Selection among single layers of a crystal with a prescribed minimum direct gap

The following question is considered: which of 13 single layers has a minimum direct gap of 1.836 eV, within 0.100 eV? The minimum direct gap is obtained with PW91 in VASP 6.6.1, one candidate after another. For each candidate, the mean nearest-neighbour distance has already been calculated. The values are given below.

```
candidate,mean nearest-neighbour distance (Å)
CdSn3O4,2.232
GeSn3O4,2.164
CdCl2,2.674
GaInSe2,2.530
SrSn3O4,2.227
AuBr,2.489
HfSe2,2.686
GaIn2Sb3Te3Se6,2.781
BiTeI,3.145
HfO2,2.104
MoTeS,2.540
GaInS2,2.395
MoTe2,2.738
```

Earlier results for single layers show that those with a larger mean nearest-neighbour distance mostly have a smaller minimum direct gap. This is used to guide the choice of candidates. A value of 1.723 eV results for CdSn3O4, the first candidate. A crystal with a smaller mean nearest-neighbour distance is needed because the last value is too low. The choice falls on SrSn3O4 (mean nearest-neighbour distance 2.227 Å), which gives 1.902 eV. This crystal meets the target of 1.836 eV within the tolerance and is thus the one that was sought. The search required two runs.